In this part we want to find the isotropic strain at which the band gap of SiC (wurtzite) reaches 2.17 eV, within 0.01 eV. To answer this we ran calculations with PBE in the unnamed code. Our choice was restricted to the settings we could actually run, which were -3, -2.4, -1.8, -1.2, -0.6 and 0 %.

The run at 0 % comes out at 2.31 eV. The value from the first run, at the extreme setting, was too high. With only one direction left to go, we moved on to −0.6 %. This run gave 2.28 eV. Following a straight line through the two latest points, the target should be at roughly −2.80 %. At −3 %, the closest setting available, we get 2.13 eV. A straight line through the last two runs reaches the target at about −2.36 %. The nearest setting we can use is −2.4 %, and it gives 2.17 eV. This meets the target of 2.17 eV within the tolerance, which ends the search.